Among 10 crystals that contain silicon, we search for one whose effective electron mass equals 0.165 mₑ to within 0.010 mₑ. Each candidate is calculated in turn with PBE in VASP. Structural relaxation had been carried out beforehand with r2SCAN, and these structures were used without change. The band gap of every candidate is already known from earlier calculations and is collected below.

```
candidate     structure  band gap (eV)
Si2GeO6            C222           4.76
Si3SnO8              P2           3.91
HfZn4SiO8           I-4           2.50
SiSn3O8              P2           1.79
SiO2             P6_422           5.71
SiGeO4             P321           3.94
Zn4SiGeSn2N8         P1           1.28
SiCO4              P2_1           6.64
Zn4SiGeO8           I-4           2.40
LuScSi2O7            C2           4.67
```

For crystals that contain silicon, earlier results indicate that the effective electron mass is mostly larger where the band gap is larger. This relation helps in choosing which candidate to try. The search starts with Si3SnO8, whose effective electron mass is found to be 0.368 mₑ. Being above the target, this result leads us to HfZn4SiO8, which has a smaller band gap of 2.50 eV. The calculation returns 0.344 mₑ. Since the value is too high, we move to a crystal with a smaller band gap, namely SiSn3O8 at 1.79 eV. Its result is 0.223 mₑ. Drawing a straight line through the two most recent results, the target corresponds to a band gap of roughly 1.45 eV. Of the candidates left, Zn4SiGeSn2N8 (1.28 eV) is nearest, and its result is 0.158 mₑ. Since this result falls within the tolerance, this is the crystal that was sought, found after four runs.